This memo tracks a search on MoP2 (Cmc2_1). The biaxial strain in the (100) plane is varied until the volume per atom is 14.62 Å³ within 0.04 Å³. All runs use vdW-DF3-opt1 in Quantum ESPRESSO. Results can be obtained only for -2, -1, 0, +1 and +2 %.

First run, at +2 %: 15.11 Å³.

It is known that stretching a crystal usually gives it more volume. The value is too high, so +1 % is the next setting. It gives 14.90 Å³.

By a straight line through the last two results, the target lies at about -0.3 %. Closest setting: 0 %. It gives 14.70 Å³.

Moving the right way, but not yet there. Next run: -1 %. It gives 14.50 Å³.

No setting meets the tolerance. The target 14.62 Å³ lies between the results for -1 % and 0 %, two neighbouring settings. Neither is close enough. The nearest is 0 %, with 14.70 Å³. A straight line between the two results reaches the target at about -0.4 %.